### Screening crystals of space group Pmm2 that contain antimony for a target volume per atom

The question here is which of 16 crystals of space group Pmm2 that contain antimony has a volume per atom of 33.90 Å³, to within 0.80 Å³. I calculated the volume per atom of the candidates one after another with PET-OMat-S, using UPET 0.3.1.

The mean atomic mass of each candidate is already known and is listed in the table below.

\begin{tabular}{lr}
\hline
candidate & mean atomic mass (u) \\
\hline
Ga2In2Sb3As & 101.2 \\
Mg3SbAs & 53.9 \\
Ga4SbAs2N & 70.6 \\
Ga2InBSb4 & 94.0 \\
ZnPbSbP & 106.3 \\
AlBSbN & 43.4 \\
AlGaIn2Sb4 & 101.7 \\
Ga3In2TlSb6 & 114.5 \\
TiAlSb2O6 & 41.4 \\
Al4In4Sb5As3 & 87.5 \\
Ga3In2BSb6 & 98.3 \\
Al6Sb3AsP2 & 55.3 \\
ZnSnSbP & 84.2 \\
VPb2SbO6 & 68.3 \\
In4Sb2PN & 93.5 \\
InB3Sb4 & 79.3 \\
\hline
\end{tabular}

Within crystals of space group Pmm2 that contain antimony, earlier calculations show that the volume per atom mostly rises together with the mean atomic mass, such that a higher mean atomic mass means a larger volume per atom. The search followed this trend.

I began with ZnSnSbP and found a volume per atom of 27.78 Å³. With the result too low, I selected ZnPbSbP, which has a higher mean atomic mass of 106.3 u. It yielded 29.22 Å³. The result lies below the target, which calls for a higher mean atomic mass. I took Ga3In2TlSb6, at 114.5 u, and its calculation gave 33.61 Å³. With this result inside the tolerance, I identified this crystal as the one sought.